Sought: the biaxial strain in the (010) plane at which NaIO2F2 (Cmcm) has a volume per atom of 15.23 Å³, within 0.05 Å³. Calculations with PBEsol in VASP 6.6.1. Runs are possible only at -1.2, 0, +1.2 and +2.4 %.

At +1.2 % the value is 15.87 Å³.

The value so far is too high. Since stretching a crystal usually gives it more volume, the next setting is -1.2 %, which gives 15.24 Å³.

With 15.24 Å³ at -1.2 %, the target of 15.23 Å³ is met after two runs.